Goal: one of 13 crystals that contain nitrogen with a minimum direct gap of 1.0 eV, within 0.2 eV. Candidates are calculated singly with rev-vdW-DF2 in Quantum ESPRESSO.

For every candidate, the mean atomic mass is known in advance and given below.

```
candidate        mean atomic mass (u)
Ge2NF (Aem2)                       45
ScAl2BN4 (P3m1)                    21
GaInBN3 (Cmcm)                     40
BN (rock salt)                     12
Al2B4PN5 (Cm)                      17
BN (P-6m2)                         12
AlInBN3 (Cmcm)                     32
AlBN2 (R32)                        16
GaB3P2N2 (Cm)                      24
CuBiNCl (R3m)                      80
B3AsN2 (Cm)                        23
Ga2B2PN3 (Pmm2)                    29
B4PN3 (P-6m2)                      15
```

In earlier results for crystals that contain nitrogen, the minimum direct gap mostly went down when the mean atomic mass went up. This guides the search.

The search begins with AlBN2. Its minimum direct gap is 1.7 eV. The result is above the target. Next is GaB3P2N2, with a higher mean atomic mass of 24 u, which gives 0.5 eV. The straight line through the last two results crosses the target at a mean atomic mass near 21 u. The nearest candidate still open is ScAl2BN4, with 21 u, and its result is 1.0 eV. With this crystal the search is complete after three runs.